Calculations with MACE-MPA-0 in MACE 0.3.16 are made for one candidate after another, to find which of 16 crystals of space group Cmmm has a longitudinal speed of sound of 4.54 km/s within 0.10 km/s. The mean atomic mass is already known for each candidate and is listed below.

| candidate | mean atomic mass (u) |
|---|---|
| ZrHfNi8As4 | 74.2 |
| ZrGeO4 | 38.0 |
| BaSr2Hf3O9 | 66.1 |
| Sr3HfTa2O9 | 63.1 |
| Ni2PdPt | 104.7 |
| NaLiTa2S6 | 58.4 |
| TaW | 182.4 |
| Ba3Zr2HfO9 | 61.1 |
| Zr3HfC2N2 | 63.0 |
| ZrHf2VN4 | 69.4 |
| HfCr3N4 | 48.8 |
| Si3GeO8 | 23.7 |
| TiAl2W | 71.4 |
| CoCu2Pt | 95.3 |
| Ni3RuSi8 | 41.8 |
| Ba3Ni | 117.7 |

Previous calculations on crystals of space group Cmmm show a tendency for the longitudinal speed of sound to be lower when the mean atomic mass is higher, and this informs the selection. The calculation for Zr3HfC2N2, the first candidate, gives a longitudinal speed of sound of 7.84 km/s. As the value is above the target, Ba3Ni is tried next, having a higher mean atomic mass (117.7 u). It yields 2.20 km/s. The last two results, joined by a straight line, point to a mean atomic mass near 95.0 u. The closest remaining candidate, CoCu2Pt (95.3 u), gives 4.52 km/s. With the target at 4.54 km/s, this result is close enough, and the search concludes with this crystal.